To settle which pressure yields a density of 21.6 g/cm³ for Re (hcp), within 0.1 g/cm³, a series of EAM calculations was run in LAMMPS. Because runs can only be performed at 0, 2.5, 5, 7.5 and 10 GPa, the question comes down to choosing among these settings.

The first run, at 0 GPa, gives 21.0 g/cm³. It is known that pressure raises the density. Since the value found so far is too low, the search shifts accordingly to 5 GPa, where the result is 21.3 g/cm³. On a linear estimate, the target lies at about 10.0 GPa. The nearest setting that can be used is 10 GPa, and it gives 21.6 g/cm³. This is within the tolerance of the target value, so no further runs are needed.

The following table brings all of the runs together, keeping the order in which they were done.

```
pressure (GPa)	density (g/cm³)
0	21.0
5	21.3
10	21.6
```